Search among crystals that contain germanium for a given formation energy

Search among 10 crystals that contain germanium for a formation energy of −2.289 eV/atom, tolerance 0.090 eV/atom. Each candidate run separately with PBE in Quantum ESPRESSO.

Each candidate already has a calculated volume per atom. The values are below.

\begin{tabular}{lrr}
\hline
candidate & structure & volume per atom (Å³) \\
\hline
Ni2Pd2Si3Ge & Pm & 14.1 \\
TaInGe2O6 & P4/mmm & 13.5 \\
TiGe2 & I4/mmm & 16.4 \\
SiGe2SnO8 & Pmmm & 10.0 \\
Ge2Sn3C & I-4m2 & 24.9 \\
Ge2CO6 & C222 & 13.3 \\
TaSi3Ge4 & P-43m & 23.3 \\
Si3GeO8 & Cmmm & 8.5 \\
TiTaGe4 & F222 & 16.3 \\
ZnAg2GeH8 & P3m1 & 15.1 \\
\hline
\end{tabular}

Earlier results on crystals that contain germanium: volume per atom and formation energy mostly rise together. A larger volume per atom usually means a higher formation energy. This guides which candidate to try.

TiGe2 first. Result: −0.258 eV/atom. The value is too high. With a smaller volume per atom of 8.5 Å³, Si3GeO8 is next and gives −2.328 eV/atom. This is the crystal we were looking for. The search ends.